There are 8 candidates, all crystals of space group P2_1/m that contain carbon. The goal is a mean nearest-neighbour distance of 1.9906 Å, with a tolerance of 0.0300 Å. Calculations use r2SCAN in VASP 6.6.1, one crystal at a time.

The mean atomic mass of all candidates is already at hand:

| candidate | mean atomic mass (u) |
|---|---|
| ZrTa2C3 | 82 |
| Na3MnAsCO7 | 25 |
| Na2H3CO4F | 13 |
| Ag2CO3 | 46 |
| Zr3CN2 | 52 |
| Ta3NbC2 | 110 |
| Si3C | 24 |
| Hf3CN2 | 96 |

The choice is guided by earlier results for crystals of space group P2_1/m that contain carbon. There, a higher mean atomic mass usually means a larger mean nearest-neighbour distance.

1. The search starts with Na2H3CO4F. The result is 1.3588 Å.
2. This undershoots. The search turns to ZrTa2C3, whose mean atomic mass is higher at 82 u. The result is 2.2467 Å.
3. By a linear estimate, the target lies near a mean atomic mass of 62 u. The next candidate is Zr3CN2 (52 u), the closest left. It gives 2.2932 Å.
4. The result for Zr3CN2 moved away from the target. This goes against the rule of thumb. The mean atomic mass alone does not decide the outcome. As the last result was too high, the search moved to a lower mean atomic mass and took Si3C (24 u), giving 1.9984 Å.

This is the crystal sought. The search ends after four runs.